# Finding the right share of Ru replaced by Pt for a chosen density in PdRuSi (P-62m)

The task is to find the share of Ru replaced by Pt at which PdRuSi (P-62m) has a density of 11.0 g/cm³, within 0.2 g/cm³, using MACE-MPA-0 calculations in MACE. Runs are possible at 0, 33.3, 66.7 and 100 %, and at no other settings.

Starting at 66.7 %, the calculation gives 11.4 g/cm³. This lies above the target. A second run at 100 % is needed to find the direction, and it gives 12.4 g/cm³.

The last step went the wrong way, so the next run is on the other side, at 0 %. It gives 9.3 g/cm³. The runs at 0 % and 66.7 % enclose the target, so the search moves to 33.3 %, between them, where the value is 10.4 g/cm³. The two neighbouring settings 33.3 % and 66.7 % straddle the target of 11.0 g/cm³, but neither result is close enough to count. The smaller miss belongs to 66.7 %, with 11.4 g/cm³. Joining the two results with a straight line puts the target at about 53 %.

For reference, the following table collects each run from the account above, in the order it was done.

```json
[
  {"share replaced (%)": 66.7, "density (g/cm³)": 11.4},
  {"share replaced (%)": 100, "density (g/cm³)": 12.4},
  {"share replaced (%)": 0, "density (g/cm³)": 9.3},
  {"share replaced (%)": 33.3, "density (g/cm³)": 10.4}
]
```